At which share of Br replaced by I does the band gap of NaBrO3 (P2_13) reach 5.85 eV, within 0.05 eV? Calculations with HSE03 in VASP 6.6.1 answer this. Relaxation of the structures had been done with PBEsol ahead of these runs. Sampling is restricted to 0, 25, 50, 75 and 100 %, with nothing in between.

Starting at 25 % yields 5.39 eV. One point cannot show which way raises the value, so a second run is made at 0 %: 5.84 eV. The target of 5.85 eV is met within the tolerance, and the search is complete after two runs.